### On the dependence of the strain normal to the plane of SiGeO4 (Cmmm) on biaxial strain in the (100) plane

At which biaxial strain in the (100) plane does the strain normal to the plane of SiGeO4 (Cmmm) reach -0.43 %, within 0.08 %? Calculations with rigid-ion Morse in LAMMPS are used to answer this. Calculations are available at -1, -0.5, +0.5 and +1 % and at no other settings.

The first run, at +1 %, gives -0.81 %. The value so far is too low. Since a crystal that is stretched in a plane usually gets thinner across it, the next setting is +0.5 %, which gives -0.41 %. That is close enough to the target of -0.43 %, so no further run is needed.